Among 13 crystals of space group P3m1 that contain boron, which one has an elastic constant C12 of 158.0 GPa? The tolerance is 8.0 GPa. Candidates are calculated one after another with MACE-MPA-0 in MACE 0.3.16.

The formation energy of each candidate is known from earlier calculations. The values are listed below.

| candidate | formation energy (eV/atom) |
|---|---|
| Al5BSb6 | 0.0061 |
| AlB3As2N2 | -0.2121 |
| AlGa2BAs2N2 | -0.2492 |
| Al2GaBN4 | -0.8898 |
| Al2GaB3P6 | -0.1829 |
| Al6GaBAs8 | -0.3150 |
| W3MoB8 | -0.3816 |
| Al5Ga2BN8 | -1.0576 |
| Al2BN3 | -1.0716 |
| GaB2P3 | -0.1879 |
| B5SbN6 | -0.6109 |
| AlBPN | -0.7114 |
| ScAlBN3 | -1.0131 |

Earlier results for crystals of space group P3m1 that contain boron show that those with a higher formation energy mostly have a lower elastic constant C12. This trend guides the choice of candidates.

The calculation for Al2GaB3P6 comes first. It yields 58.9 GPa. Too low, so we move to a lower formation energy. The candidate is W3MoB8, at -0.3816 eV/atom. The calculation yields 159.7 GPa. The tolerance is met by this crystal. The search took two runs in total.